**Selection by phonon-limited resistivity at 300 K within a set of elemental crystals**

Among 13 elemental crystals, the crystal with a phonon-limited resistivity at 300 K of 11.80 μΩ cm, within 1.00 μΩ cm, was searched for by calculating candidates individually with PBEsol in ABINIT. Values of Fermi velocity for each candidate, taken from earlier calculations, are listed below.

```
candidate    mean Fermi velocity (×10⁵ m/s)
K (bcc)                               8.369
Re (hcp)                              5.558
K (hcp)                               7.900
Cu (fcc)                             10.713
Ta (bcc)                              6.099
Rb (bcc)                              7.292
Sr (bcc)                              2.879
W (bcc)                               8.249
K (fcc)                               8.045
Ti (fcc)                              3.556
Rb (fcc)                              7.183
Re (fcc)                              7.415
Hf (P6/mmm)                           3.639
```

In previous work on elemental crystals, crystals with a higher Fermi velocity were found for the most part to have a lower phonon-limited resistivity at 300 K. This observation informed the order in which candidates were examined. Sr was calculated first, with a phonon-limited resistivity at 300 K of 20.65 μΩ cm. Since the value was too high, Re (hcp) was calculated next, its Fermi velocity of 5.558 ×10⁵ m/s being higher. The result was 12.01 μΩ cm. As the value lies within the tolerance, this is the crystal sought, found after two runs.